# TaMoC2 (P4/mmm): finding the strain along [110] under uniaxial stress that gives the wanted volume per atom

The question here is which strain along [110] under uniaxial stress gives TaMoC2 (P4/mmm) a volume per atom of 10.51 Å³, within 0.01 Å³. I calculated it with r2SCAN+D3(BJ) in the unnamed code. Runs are possible at -2, -1, 0, +1 and +2 % and at no other settings.

I began with 0 % and got 10.64 Å³.

The result so far is too high. Since stretching a crystal usually gives it more volume, I moved to -1 %, which gives 10.58 Å³.

By a straight line through the two latest results the target lies at about -2.2 %. At -2 %, the closest available, I get 10.51 Å³.

This lies within the tolerance, which ends the search after three runs.